Calculations with WC in SIESTA 5.4.2 are performed on one candidate at a time to find which of 9 crystals of space group P-43m has a maximum zone-centre phonon frequency without LO shift of 401.4 cm⁻¹, within 10.0 cm⁻¹. The following table lists the candidates together with their mean nearest-neighbour distance, taken from earlier calculations.

```
candidate  mean nearest-neighbour distance (Å)
Zn3PbTe4                                 2.715
AlIn3P4                                  2.458
Ta4GeC3                                  2.147
VCu3S4                                   2.242
Si3Bi4                                   2.736
Nb4GeC3                                  2.154
VCu3Te4                                  2.546
VCu3Se4                                  2.380
Si4GeC3                                  2.003
```

Among crystals of space group P-43m, a larger mean nearest-neighbour distance has been found in earlier results to go mostly with a lower maximum zone-centre phonon frequency without LO shift, and the selection was guided accordingly.

1. The first crystal examined is Nb4GeC3, and its maximum zone-centre phonon frequency without LO shift is 655.5 cm⁻¹.
2. The result lies above the target. Accordingly, VCu3Te4, whose mean nearest-neighbour distance of 2.546 Å is larger, is calculated next and gives 289.4 cm⁻¹.
3. A linear estimate from the two most recent results suggests a mean nearest-neighbour distance of roughly 2.426 Å. The closest candidate left is AlIn3P4, at 2.458 Å, which yields 397.6 cm⁻¹.

This crystal meets the target within the tolerance and is thus the one being looked for.